In this example we search 8 crystals that contain nitrogen for one with an effective hole mass of 0.29 mₑ, within 0.06 mₑ. Each candidate's effective hole mass is calculated in turn with vdW-DF-C09 in SIESTA 5.4.2.

Earlier calculations provide the following values of the band gap for the candidates.

| candidate | band gap (eV) |
|---|---|
| NaN3 (R-3m) | 3.74 |
| Ca2TiGeN4 (I-4) | 2.67 |
| ScAlN2 (P4/mmm) | 0.64 |
| Ge2N2O (Cmc2_1) | 2.51 |
| SiGe4SnN8 (R3m) | 1.26 |
| TiSiN2O (Cc) | 2.55 |
| GaN (wurtzite) | 1.79 |
| YAl3P3N (Cm) | 1.10 |

A helpful pattern from earlier results on crystals that contain nitrogen is that a larger band gap usually comes with a larger effective hole mass. We follow it when choosing.

1. Our first calculation is for Ca2TiGeN4, and it gives 1.67 mₑ.
2. Too high. Following the rule of thumb, we move to a smaller band gap and try ScAlN2 (0.64 eV), which gives 0.30 mₑ.

The result is near enough to 0.29 mₑ, and this crystal is the one we wanted.